Finding the biaxial strain in the (001) plane that gives Hf5GeN8 (I-4) a chosen strain normal to the plane

This search uses PBE in Quantum ESPRESSO to find the biaxial strain in the (001) plane at which Hf5GeN8 (I-4) reaches a strain normal to the plane of 16.18 % within 0.80 %. The available settings are -2, -1, +1 and +2 %. Any answer therefore has to be one of these values.

A first run at +2 % returns -0.84 %.
The result so far is too low. Since a crystal that is stretched in a plane usually gets thinner across it, the next setting should lie on the side that corrects this, so we ran +1 %, which gave -0.44 %.
We moved in the right direction but stopped short of the target. Going on to -1 % gives 0.42 %.
Since the last step helped but did not reach the target, we take -2 %, further along, and get 15.97 %.
That is close enough to the target of 16.18 %, and no further runs were needed. In total the search took four runs.